**Search for a target formation energy among crystals that contain boron**

Among 14 crystals that contain boron, a crystal with a formation energy of −0.555 eV/atom, within 0.080 eV/atom, is sought. Candidates are calculated one after another with LDA, using SIESTA.

Earlier calculations provide the mean nearest-neighbour distance for every candidate. These values are given in the following table.

| candidate | structure | mean nearest-neighbour distance (Å) |
|---|---|---|
| MnCoB2 | I-4m2 | 1.9357 |
| FeCoB2 | Pmc2_1 | 1.9472 |
| Sc3AlB2N6 | Cm | 1.6993 |
| Ga5BAs6 | P3m1 | 2.3451 |
| Hf3CoRu2B3 | Amm2 | 2.3255 |
| InB4Sb5 | Cm | 2.3186 |
| In4BSb3As2 | R3m | 2.5610 |
| AlBAs2 | Cm | 2.1427 |
| BN | P6_3/mmc | 1.4457 |
| In3B2As3P2 | R3m | 2.2718 |
| AlBN2 | P-6m2 | 1.6452 |
| ScB3N4 | C2/m | 1.5259 |
| InBSb2 | R3 | 2.2600 |
| GaB2As2P | P3m1 | 2.1125 |

Among crystals that contain boron, earlier results indicate that a larger mean nearest-neighbour distance mostly goes with a higher formation energy. The search uses this as a guide.

For Ga5BAs6, the first candidate, the result is −0.178 eV/atom. Because the result lies above the target, the choice falls on a crystal with a smaller mean nearest-neighbour distance, namely GaB2As2P (2.1125 Å). The calculated value is 0.004 eV/atom. Against the expected tendency, GaB2As2P takes the result further from the target. The mean nearest-neighbour distance evidently does not determine the outcome alone, and the search goes on. Since the value exceeds the target, the next candidate should have a smaller mean nearest-neighbour distance. The calculation for MnCoB2, whose mean nearest-neighbour distance is 1.9357 Å, gives −0.529 eV/atom. This lies within the tolerance, and the crystal is accordingly the one being looked for.